Which of the crystals that contain gallium meets a target band gap

We look for the crystal among 15 crystals that contain gallium whose band gap is 2.89 eV, within 0.08 eV, and calculate the band gap of one candidate at a time with PBE0@PBE in GPAW 26.7.0. The crystal structures rest on a relaxation with r2SCAN, carried out before the present calculations.

The known mean atomic mass of the candidates is collected in the following table.

```
candidate             mean atomic mass (u)
GaIn2AsP2 (Cm)                        72.7
AlGa4InN6 (P3)                        42.1
Ga6AsP5 (P3m1)                        54.0
Ga6SbAs3P2 (Cm)                       68.9
Al5Ga2InAs2P6 (P1)                    45.3
Al3GaP4 (Pm)                          34.3
AlGa2As3 (I-4m2)                      65.2
AlGaInP3 (Cm)                         50.7
AlGaIn2P4 (Pm)                        56.3
Ga3As2P (I-4m2)                       65.0
Ga6As5P (P3m1)                        68.7
Al4GaIn5Sb8As2 (C2)                   93.8
GaAgSeS (I2_12_12_1)                  72.2
Al5Ga3As8 (P3m1)                      59.0
AlGa2InO6 (R3)                        37.7
```

Earlier results indicate that, within crystals that contain gallium, the band gap is mostly smaller where the mean atomic mass is higher. This trend guides the selection. For the first candidate, AlGa4InN6, the calculation gives 3.63 eV. The value lies above the target, and AlGaIn2P4, with a higher mean atomic mass of 56.3 u, comes next. The calculation yields 2.65 eV. The last two results, joined by a straight line, reach the target at a mean atomic mass of about 52.8 u. Next comes Ga6AsP5, the closest left at 54.0 u, which gives 2.52 eV. The result for Ga6AsP5 moves away from the target, against the rule of thumb, so the mean atomic mass is not all that matters. The search goes on. To raise the result, the next candidate is Al5Ga2InAs2P6, whose mean atomic mass of 45.3 u is lower. It gives 2.89 eV. This crystal fits the target of 2.89 eV, and the search concludes after four runs in total.